This search covers 10 crystals that contain tellurium. It seeks a density of 5.69 g/cm³ (tolerance 0.10 g/cm³) and calculates it with PBE in VASP for one candidate at a time. The candidates and their known mean atomic masses:

```
candidate,mean atomic mass (u)
RuTe2 (Pa-3),119
Ga2HgTe4 (I-4),121
Ag6TeSI2 (C2),106
HfReTe2S2 (Imm2),114
Hf2TeSO10 (Pmc2_1),48
Na4TeO5 (P-1),30
Ge2Sn4Te5Se (P3m1),111
BaLiScTeO6 (F-43m),41
GaIn2Te3 (Immm),114
CuAgGeTe3 (Cm),104
```

Among crystals that contain tellurium, a higher mean atomic mass has mostly gone with a higher density in earlier results, and the choice follows this.

First: Ag6TeSI2, with a density of 6.55 g/cm³. The result exceeds the target, so the search moves to a lower mean atomic mass: CuAgGeTe3 (104 u) yields 5.81 g/cm³. Above the target. A lower mean atomic mass is tried with Hf2TeSO10 (48 u), which gives 4.53 g/cm³. Outcome: no match. The results and the search rule set a window for mean atomic mass from 48 u to 104 u. No untried candidate lies in the window. The closest result was 5.81 g/cm³, for CuAgGeTe3.